NaI (rock salt): the pressure that gives a chosen band gap

The band gap of NaI (rock salt) should reach 5.050 eV within 0.030 eV. The pressure is varied to find the point. Method: r2SCAN, program: VASP 6.6.1. Calculations can be done for 0, 1, 2, 3 and 4 GPa and for no other settings.

At 0 GPa, the first calculation gives 4.477 eV. An extreme setting was used for the first run. The value it gave was too low. The search can only move one way from there. 2 GPa came next. It gave 4.791 eV. Drawing a straight line through the two latest runs points to about 3.6 GPa. So the next run is at 4 GPa, which gives 5.043 eV. This is close enough. The search is complete after three runs.